**The biaxial strain in the (0001) plane at which Si3N4 (P6_3/m) reaches a target density**

We determine the biaxial strain in the (0001) plane at which Si3N4 (P6_3/m) has a density of 3.061 g/cm³. The tolerance is 0.006 g/cm³. Calculations use PBEsol as implemented in VASP. Calculations are available only at 0, +0.75, +1.5 and +2.25 %.

We begin with 0 %, which gives 3.177 g/cm³.

The current result is too high. It is known that stretching a crystal usually lowers its density. This points to +1.5 %, which yields 3.098 g/cm³.

A linear estimate places the target near +2.20 %. The closest available setting is +2.25 %. The run gives 3.060 g/cm³.

The search is complete after three runs, as this result lies within the tolerance.